Minimum direct gap of Sc2TeSe2 (single layer) as a function of biaxial strain in its plane

The aim is to find the biaxial strain in its plane at which Sc2TeSe2 (single layer) has a minimum direct gap of 1.157 eV, within 0.006 eV. Method: BLYP in Quantum ESPRESSO 7.5. Before these calculations, each structure was relaxed with PBE. The available settings are -1.5, -0.75, 0, +0.75 and +1.5 %, and no others can be run.

A run at 0 % yields 1.105 eV.

Too low. One point gives no direction, so the next run is at -0.75 %, with 1.077 eV.

By a straight line through the last two points, the target lies at about +1.39 %. +1.5 % is the nearest setting and gives 1.161 eV.

The result lies within the tolerance, so no further run is needed.